Question: at which strain along [0001] under uniaxial stress does the mean nearest-neighbour distance of TaGe2 (P6_222) reach 2.675 Å, within 0.001 Å? Calculations with SevenNet-0 in SevenNet answer it. Runs can be made only at -0.5, 0, +0.5 and +1 %. Settings in between cannot be run.

A first calculation at 0 % yields 2.683 Å.

Because stretching a crystal usually moves its atoms apart and the current value is too high, the next setting to try is −0.5 %. This yields 2.675 Å.

The result is close enough to the target 2.675 Å. No further run is needed.